# Screening crystals of space group R3m that contain selenium for a given formation energy

Which of 11 crystals of space group R3m that contain selenium has a formation energy of -0.6215 eV/atom, within 0.0200 eV/atom? We calculate the formation energy one candidate at a time with MACE-MPA-0+D3(BJ) in MACE. Below is the volume per atom of each candidate, as obtained in earlier calculations.

```
candidate,volume per atom (Å³)
Zn4Se3O,19.919
WMo3Se4S4,18.730
VCu3SeS3,19.280
Cd2TeSe,31.901
In8SeS7,27.502
CdHgTeSe,32.077
Sc2TeSe2,24.317
BiSbTeSe2,29.080
ZnCdSe2,25.706
Sb2TeSe2,27.930
ZnBe3Se3S,17.675
```

For crystals of space group R3m that contain selenium, earlier results link a larger volume per atom to a higher formation energy in most cases. Candidates are picked with this in mind.

1. First, CdHgTeSe: the result is -0.3065 eV/atom.
2. Since the value is above the target, we turn to In8SeS7, with a smaller volume per atom of 27.502 Å³. It returns -0.5967 eV/atom.
3. Too high. The next choice is ZnCdSe2, whose volume per atom of 25.706 Å³ is smaller, and its result is -0.6099 eV/atom.

This crystal falls within the tolerance and is therefore the match. The search took three runs.